The question is at which pressure the minimum direct gap of Cd3Te2Se (P3m1) reaches 0.34 eV, within 0.01 eV. We answer it with PBEsol+D3(BJ) calculations in GPAW 26.7.0. Only 0, 1.5, 3, 4.5 and 6 GPa are possible settings for a run here.

We start at 0 GPa and get 0.31 eV.

The first run used a setting at the end of the range. Its result was too low. Only settings on one side remain. The next run uses 1.5 GPa. It gives 0.34 eV.

That is within the tolerance, so the search stops here.